This search varies the biaxial strain in the (0001) plane for K2PtC2 (P-3m1). The target minimum direct gap is 0.97 eV, within 0.01 eV. Each run is a calculation with PBEsol in VASP 6.6.1. Only the settings -2, -1, 0, +1 and +2 % can be computed.

Start at +1 %. The run gives 0.87 eV. Too low. With one run, the way to go is unclear. The second run, at 0 %, gives 0.90 eV. A linear estimate from the last two runs gives about -2.3 %. The run is made at -2 %, the nearest setting. Result: 0.97 eV. The result is close enough to the target. No further run is needed.